The search is for a crystal among 10 crystals that contain boron whose formation energy is 0.436 eV/atom within 0.030 eV/atom. Calculations with rev-vdW-DF2 in Quantum ESPRESSO 7.5 are done for one candidate at a time. From earlier calculations, mean nearest-neighbour distance is available for every candidate and is given in the table below.

| candidate | structure | mean nearest-neighbour distance (Å) |
|---|---|---|
| GaBAsN | Amm2 | 1.6854 |
| GaBSbN | P3m1 | 2.1904 |
| InBPN | P-6m2 | 2.3259 |
| Al3B3AsN5 | Amm2 | 1.6232 |
| AlB2P3 | Fmm2 | 1.9230 |
| AlB2As3 | Fmm2 | 2.0234 |
| Al2B4Sb3N3 | P3m1 | 2.0235 |
| BSbN2 | R3m | 1.7369 |
| Ga5BN6 | P-62m | 1.7220 |
| AlB2P3 | Cmcm | 1.9320 |

Earlier results for crystals that contain boron indicate that those with a larger mean nearest-neighbour distance mostly have a higher formation energy, and the choice was guided by this.

The first candidate is Al3B3AsN5, for which a formation energy of -0.546 eV/atom is obtained. As the result is below the target, AlB2P3 (Cmcm) was chosen next for its larger mean nearest-neighbour distance (1.9320 Å). This gives 0.103 eV/atom. From a straight line through the two most recent results, a mean nearest-neighbour distance of about 2.0904 Å is expected to meet the target. Al2B4Sb3N3, with 2.0235 Å, is nearest among those left and yields 0.422 eV/atom. The search therefore stops here, since this is the crystal that was sought.